### Searching crystals that contain lithium for a target band gap

The aim is to find, among 12 crystals that contain lithium, a crystal whose band gap is 1.92 eV within 0.30 eV. We use r2SCAN+D3(BJ)-ATM in the unnamed plane-wave code and calculate one candidate at a time. For each candidate the volume per atom is already known from earlier calculations:

\begin{tabular}{lrr}
\hline
candidate & structure & volume per atom (Å³) \\
\hline
LiAg3 & Cu3Au type & 16.24 \\
Na2LiRh3O6 & C2/m & 10.25 \\
LiAlO2 & R-3m & 7.92 \\
Na5LiC6 & Imm2 & 16.39 \\
LiNbO2 & P6\_3/mmc & 9.43 \\
Li13Sn5 & P-3m1 & 17.46 \\
NaLi3H4 & Pm-3m & 9.47 \\
Li3LaBi2 & P-3m1 & 24.08 \\
Li2GaInO4 & C2/m & 9.82 \\
LiAgO & I4/mmm & 12.99 \\
Li4Cl3F & Pm-3m & 14.58 \\
Na2LiCuTe2 & P-6m2 & 23.51 \\
\hline
\end{tabular}

The choice is guided by a trend seen in earlier results for crystals that contain lithium: a larger volume per atom mostly means a smaller band gap.

The first candidate is Li2GaInO4, and its band gap comes out as 3.62 eV. We need a lower value, so we choose LiAgO with its larger volume per atom of 12.99 Å³. It gives 1.52 eV. Since the value is too low, we move to Na2LiRh3O6, which has a smaller volume per atom (10.25 Å³). The result is 1.75 eV. This crystal is the one we were looking for.